Among 9 crystals of three elements, the one with a band gap of 9.171 eV is to be found, to within 0.200 eV. The candidates are calculated one at a time in VASP 6.6.1 with G0W0@PBE. The structures were not relaxed in these calculations. They had already been relaxed with PBEsol. The mean atomic mass of each candidate is already known and is listed in the following table.

```
candidate     structure  mean atomic mass (u)
HfTiO4           I4_1/a                 48.39
BC2N               Pmm2                 12.21
NaBH4          P4_2/nmc                  6.31
Al4As3P           I-42m                 45.46
SrICl      half-Heusler                 83.32
BaAl2Te4           I422                100.24
LiYTe2             R-3m                 87.76
Be2TeS            P-4m2                 44.42
Si5PbC6            P31m                 34.97
```

Earlier results for crystals of three elements show that those with a higher mean atomic mass mostly have a smaller band gap. This is used to guide the choice of the next candidate.

A value of 6.322 eV is obtained for SrICl, the first candidate. A lower mean atomic mass should bring the value up, so Al4As3P is chosen, with 45.46 u. Its result is 2.011 eV. For Al4As3P, the result moved away from the target rather than towards it. It can be seen that mean atomic mass is not the only thing that matters. The search is therefore carried on. A lower mean atomic mass should bring the value up, so BC2N is chosen, with 12.21 u. Its result is 2.983 eV. This result is too low, so a crystal with a lower mean atomic mass is chosen next: NaBH4, whose mean atomic mass is 6.31 u. It gives 9.165 eV. Since the result is close enough to the target, 9.171 eV, this crystal is taken as the answer.